At which biaxial strain in the (001) plane does the minimum direct gap of YTaO4 (I-4m2) come to 2.96 eV, within 0.01 eV? Calculations with rev-vdW-DF2 in CP2K answer this. The crystal structures were relaxed beforehand with r2SCAN, a different method from the one used for these values. For this exercise, the available settings are limited to 0, +0.8, +1.6 and +2.4 %.

At 0 %, the first run gives 3.13 eV. Since the starting setting was an extreme one and its result came out too high, the search can only move in one direction. Trying +1.6 % gives 3.01 eV. Next, a linear estimate from the last two runs gives about +2.27 %, so the run is made at +2.4 %. It gives 2.96 eV. Since this is within the tolerance, no further runs are needed. In total the search took three runs.

The table below lists every run described above, in the order in which they were made.

```
strain (%)  minimum direct gap (eV)
0                              3.13
1.6                            3.01
2.4                            2.96
```